Searching crystals that contain phosphorus for a crystal of given maximum zone-centre phonon frequency without LO shift

I looked for a crystal among 14 crystals that contain phosphorus whose maximum zone-centre phonon frequency without LO shift is 430.0 cm⁻¹ to within 9.0 cm⁻¹, computing one at a time with SevenNet-l3i5 in SevenNet. Each candidate's volume per atom, from earlier calculations:

| candidate | volume per atom (Å³) |
|---|---|
| CaCdGeP2 (P6_3mc) | 23.86 |
| Mg2InPO2 (I4/mmm) | 14.90 |
| BaSrCdP2 (Cmc2_1) | 29.13 |
| CoReP (Pnma) | 11.95 |
| EuPd2AsP (P4mm) | 18.71 |
| Co2NiRhP2 (P-62m) | 11.60 |
| AlIn4P5 (R3m) | 25.27 |
| In3As2P (I-4m2) | 28.60 |
| GaIn2As2P (Cm) | 26.55 |
| In4Sb3P (P-4m2) | 33.95 |
| Cs2AgPBr6 (P4/mmm) | 33.09 |
| AlInBiP (P3m1) | 30.16 |
| Ta2Nb3P5 (C2/m) | 16.31 |
| Li3Bi2PS6 (P-3m1) | 19.94 |

Earlier results for crystals that contain phosphorus show that a larger volume per atom mostly goes with a lower maximum zone-centre phonon frequency without LO shift, which guides the choice here.

1. I started with Cs2AgPBr6. Its maximum zone-centre phonon frequency without LO shift comes out as 247.6 cm⁻¹.
2. Fell short. Next, Ta2Nb3P5, whose volume per atom is smaller at 16.31 Å³, gives 362.3 cm⁻¹.
3. Too low. A smaller volume per atom should help, so the next candidate is CoReP, with a volume per atom of 11.95 Å³. It gives 431.0 cm⁻¹.

It matches 430.0 cm⁻¹, which ends the search after three runs.